Out of 12 crystals that contain molybdenum we seek one whose formation energy is -0.3979 eV/atom to within 0.0300 eV/atom, computing the formation energy for one candidate at a time with rVV10 in the unnamed code.

For every candidate, the mean atomic mass is known in advance:

| candidate | structure | mean atomic mass (u) |
|---|---|---|
| Mo2SeS3 | P3m1 | 61.2 |
| NbWMo2S8 | P-6m2 | 60.4 |
| Zr2MoSnTe8 | P2/m | 118.2 |
| VMo3Te8 | Pm | 113.3 |
| MoSnSe2S2 | Cm | 72.8 |
| NbMoSeS3 | Pm | 60.7 |
| WMo3Te4Se4 | P3m1 | 108.2 |
| Ta2Mo2Te7Se | Pm | 127.2 |
| NbMo3Te6Se2 | Imm2 | 108.7 |
| W3MoS8 | P-6m2 | 75.3 |
| HfMoTe2Se2 | P2/m | 114.6 |
| Zr2MoSe6 | C2/m | 83.6 |

Earlier results for crystals that contain molybdenum show that those with a higher mean atomic mass mostly have a higher formation energy. This guides the choice of the next candidate. We start with Zr2MoSe6. Its formation energy comes out as -0.9466 eV/atom. Because the last result falls short of the target, Ta2Mo2Te7Se is taken next for its higher mean atomic mass of 127.2 u. Its result is -0.2623 eV/atom. A linear estimate from the last two results places the target near a mean atomic mass of 118.6 u. The closest remaining candidate is Zr2MoSnTe8, with 118.2 u, which yields -0.4158 eV/atom. This crystal is the one that was looked for, so the search ends here.